**Determination of the biaxial strain in the (0001) plane at which La2O3 (P-3m1) attains a target density**

Target: a density of 6.83 g/cm³ (tolerance 0.01 g/cm³) for La2O3 (P-3m1), adjusted through the biaxial strain in the (0001) plane. Method: PET-OMat-S+D3(BJ), UPET. The computed settings are restricted to -3, -1.5, 0, +1.5 and +3 %.

The initial calculation at 0 % yields 6.68 g/cm³.

The value obtained so far is too low, and stretching a crystal usually lowers its density. The search therefore moved to -3 %, where the result is 6.83 g/cm³.

The deviation from the target of 6.83 g/cm³ is within the tolerance, and the search ends after two runs.